On the bulk modulus of crystals of three elements and the choice of a crystal with a set value

Among 11 crystals of three elements, a crystal with a bulk modulus of 140.78 GPa, within 7.00 GPa, was sought by calculating the bulk modulus of one candidate after another with MACE-MPA-0+D3(BJ) in MACE. Values of the formation energy from earlier calculations are available for all candidates and are given in the table.

| candidate | formation energy (eV/atom) |
|---|---|
| Na2GeS3 (Cmc2_1) | -0.93 |
| LuAl3O6 (R3) | -3.36 |
| AlGaS3 (R32) | -0.89 |
| LuYO3 (R3c) | -3.84 |
| WMoTe4 (Cm) | -0.18 |
| YAlO3 (R-3) | -3.41 |
| Hf3SiO8 (P-43m) | -3.58 |
| Hg7Te5S2 (Cm) | -0.11 |
| GaP3O9 (Cc) | -2.30 |
| BiSbI6 (P312) | -0.77 |
| Bi4Se3S3 (C2/m) | -0.47 |

The choice was guided by earlier results for crystals of three elements, in which a higher formation energy usually accompanied a lower bulk modulus.

The first candidate is Bi4Se3S3, whose bulk modulus comes out as 35.34 GPa. The value being too low, the search turns to GaP3O9, which has a lower formation energy (-2.30 eV/atom). Its calculated value is 63.96 GPa. Too low a value calls for a lower formation energy, so Hf3SiO8, with -3.58 eV/atom, follows and gives 245.89 GPa. Since the value exceeds the target, the next candidate is LuAl3O6, whose formation energy is higher at -3.36 eV/atom. Its result is 198.58 GPa. The search ended without a match. Taken together, the results and the rule that guided the search place the sought crystal at a formation energy between -3.36 eV/atom and -2.30 eV/atom, yet none of the remaining candidates falls within that interval. The closest value obtained was that of LuAl3O6, at 198.58 GPa.